The minimum direct gap of Cs2Pb2Br3Cl3 (Cm) depends on the biaxial strain in the (100) plane. We look for the biaxial strain in the (100) plane that gives 1.746 eV, within 0.020 eV. For this we run PBEsol calculations in SIESTA. The crystal structures were relaxed beforehand with LDA. The runs are limited to -1.6, -0.8, 0, +0.8 and +1.6 %.

The first setting tried is 0 %. It yields 1.597 eV. This value is too low. One run does not show which way to go. So we make a second run at -1.6 %. It gives 1.387 eV. The last two runs give a linear estimate of about +1.14 %. The nearest available setting is +0.8 %. There we get 1.687 eV. A linear estimate from the last two runs points to about +1.27 %. We take the nearest setting, +1.6 %. The result is 1.743 eV. The tolerance is met. The search took four runs in total.

All runs just described are gathered in the table below. Read it from top to bottom to follow the order of the work.

\begin{tabular}{lr}
\hline
strain (\%) & minimum direct gap (eV) \\
\hline
0 & 1.597 \\
-1.6 & 1.387 \\
0.8 & 1.687 \\
1.6 & 1.743 \\
\hline
\end{tabular}